This section determines the share of Se replaced by Te for which GeSnSe4 (single layer) has a lattice parameter a of 3.866 Å, with a tolerance of 0.010 Å. The calculations were done with MACE at the MACE-MPA-0 level. Permitted settings for the runs: 0, 25, 50, 75 and 100 %.

At 75 %, the calculated value is 3.937 Å. As the value is too high and one run gives no direction, a second calculation is performed at 50 %, with the result 3.866 Å. This is within the tolerance, and the search ends.